We want to find, among 13 crystals of two elements, a crystal with a density of 7.408 g/cm³, allowing 0.300 g/cm³ either way. The density is calculated one candidate after another with LDA in VASP.

Before any calculation, the mean atomic mass of all candidates is known. It is listed below.

```
candidate   structure  mean atomic mass (u)
NiPd             R-3m                 82.56
MgRh        CsCl type                 63.61
FeIr             R-3m                124.03
ZnAl2       CdI2 type                 39.78
MoB          I4_1/amd                 53.38
ZrSe2       CdI2 type                 83.06
LuMg3      Cu3Au type                 61.97
PtAs2            C2/c                114.97
NbO2         P6_3/mmc                 41.63
NiCu        CsCl type                 61.12
Nb2S5            Pmmn                 49.44
GaSi            I-4m2                 48.90
NbP           WC type                 61.94
```

Earlier results give a useful hint here. For crystals of two elements, a higher mean atomic mass mostly goes together with a higher density, so we can use the mean atomic mass of each candidate to guide the choice. The first candidate is Nb2S5, and its density comes out as 3.350 g/cm³. Since the result is too low, we choose NiPd, whose mean atomic mass of 82.56 u is higher. The calculation gives 11.095 g/cm³. From a linear estimate through the last two results, the target should lie at a mean atomic mass near 66.79 u. Of the candidates still open, MgRh at 63.61 u is nearest. It gives 7.430 g/cm³. The result meets the condition, so this is the crystal sought, found after three runs.